The task is to find, among 12 crystals of four elements, one with an effective electron mass of 0.22 mₑ, give or take 0.01 mₑ. Candidates are calculated one by one with PBE in ABINIT 10.8.3. For each candidate, the band gap has already been calculated. Those values are as follows.

| candidate | structure | band gap (eV) |
|---|---|---|
| Li6Se2ICl | P4/mmm | 3.3 |
| Sr2CaHf2O7 | I4mm | 3.6 |
| Al3GaP2N2 | Pm | 0.6 |
| YScAl2O6 | P-3m1 | 3.8 |
| YAl4GaN6 | Cm | 2.8 |
| ScAlCu2O4 | P-3m1 | 1.8 |
| LiAlSi2N4 | I-4 | 3.3 |
| AlCuSi2N4 | I-4 | 2.1 |
| Al2GaIn2P5 | Cm | 1.5 |
| MgPbSeS | R3m | 0.8 |
| Li2TaNbO6 | P4/m | 2.1 |
| Y6ScGaN8 | C2/m | 0.4 |

Previous results for crystals of four elements suggest a useful rule: where the band gap is larger, the effective electron mass is mostly larger too. The search makes use of this.

We start with AlCuSi2N4, which gives 0.39 mₑ. Too high, so we turn to a smaller band gap, choosing Al3GaP2N2 (0.6 eV), which gives 0.23 mₑ. That settles it: this is the crystal that meets the target of 0.22 mₑ.